Calculations with SevenNet-l3i5+D3(BJ) in SevenNet, one candidate at a time, are to find which of 11 crystals of space group P1 has a density of 4.15 g/cm³ within 0.10 g/cm³.

Already known for each candidate is the mean atomic mass, listed as follows.

```
candidate       mean atomic mass (u)
Si11GeN16                         22
Mg4SiGe3N8                        28
ZrSi4GeN8                         28
Mo3Se2S4                          64
HfSi2PbN4O2                       53
Al4GaAs2P3                        42
Ba3SrSn4O8                        69
Al2GaInN4                         37
Mg3ZnSi2Ge2O12                    27
ZrHf3O8                           63
GaAlAs2                           62
```

The choice is guided by earlier results for crystals of space group P1, in which the density is mostly higher where the mean atomic mass is higher. For HfSi2PbN4O2, the first candidate, the density comes out as 6.18 g/cm³. Since the result lies above the target, the next candidate should have a lower mean atomic mass. The choice is ZrSi4GeN8 (28 u), giving 4.29 g/cm³. A straight line through the two latest results suggests a mean atomic mass near 26 u. The remaining crystal closest to it is Mg3ZnSi2Ge2O12 (27 u), with a result of 4.13 g/cm³. The crystal sought is thus found, its value meeting the target of 4.15 g/cm³ within the tolerance.